Search over the biaxial strain in the (0001) plane for WSeS (P-6m2), target density 8.895 g/cm³, tolerance 0.020 g/cm³. Method vdW-DF-cx, program SIESTA. Only the following settings are open for runs: -3, -2, -1 and 0 %.

The first calculation, at 0 %, yields 8.613 g/cm³.

With the value too low, -1 % is taken next, since stretching a crystal usually lowers its density. Obtained: 8.751 g/cm³.

The last two runs, joined by a straight line, put the target near -2.0 %. At -2 %, the nearest setting, the result is 8.890 g/cm³.

The target was 8.895 g/cm³, and this result is within tolerance. Done.